The aim here is to find the biaxial strain in its plane at which TiSn2Se6 (single layer) attains a mean nearest-neighbour distance of 2.677 Å, to within 0.002 Å. The mean nearest-neighbour distance is computed with r2SCAN in VASP. Calculations are available only at the following settings: 0, +1, +2 and +4 %.

A first calculation at 0 % gives a value of 2.641 Å. The current value is too low, and the physics offers a clear guide here: stretching a crystal usually moves its atoms apart. Following this, the search turns to +2 %, where the value is 2.658 Å. A straight line through the last two runs reaches the target at about +4.2 %. The nearest available setting is +4 %, which gives 2.676 Å. That result is close enough to the target, so no further runs are needed. In total the search took three runs.